We look for the biaxial strain in the (0001) plane at which Si3N4 (P31c) has a minimum direct gap of 6.17 eV, within 0.02 eV, and run HSE06@PBE calculations in GPAW 26.7.0 to find it. The crystal structures used here are relaxed beforehand with PBE. We pick the answer from -1, -0.5, 0, +0.5 and +1 %, because those are the only settings we can run.

We begin with +0.5 %, which gives 6.06 eV.

The value is too low. With only one run we cannot tell the direction, so a second run at +1 % follows and gives 5.96 eV.

Fitting a straight line to the last two runs puts the target near -0.05 %. We take 0 %, the closest setting, which yields 6.17 eV.

This lies within the tolerance, so the search stops here after three runs.